### NbCrSiC (R3m): finding the pressure that gives a chosen volume per atom

Which pressure brings the volume per atom of NbCrSiC (R3m) to 12.14 Å³, within 0.02 Å³? Calculations with MACE-MPA-0, carried out in MACE, settle this. Runs are possible at 0, 1.5, 3 and 4.5 GPa and at no other setting.

At 3 GPa, the calculation yields 12.24 Å³. At this stage the value is too high. Because pressure lowers the volume per atom, the search moves to 4.5 GPa. The result is 12.14 Å³. This meets the target of 12.14 Å³ within the tolerance. The search stops after two runs.